To find a shear modulus of 96.7 GPa within 4.0 GPa among 9 crystals that contain tantalum, candidates are calculated one at a time with PET-OMAD-S in UPET. Previously calculated formation energies of the candidates are given in the table below.

| candidate | formation energy (eV/atom) |
|---|---|
| ScTaC2 (R-3m) | -0.76 |
| TaWGe (P3m1) | 0.26 |
| Hf2Ta5N7 (C2/m) | -1.34 |
| HfTa3C4 (Pm-3m) | -0.79 |
| Ta2NbMoC2 (P3m1) | -0.51 |
| TaSiAs (P4/nmm) | -0.59 |
| TaNbC2 (P-4m2) | -0.01 |
| TiTaN2 (P-6) | -1.49 |
| YTaGa3Ag3 (P-4m2) | -0.14 |

Previous results for crystals that contain tantalum link a higher formation energy mostly to a lower shear modulus, and the choice is based on this.

The first candidate, TaNbC2, gives 63.8 GPa.

A lower formation energy should raise the result, so Ta2NbMoC2 (-0.51 eV/atom) is calculated next, giving 95.7 GPa.

This is the crystal sought, and the search ends.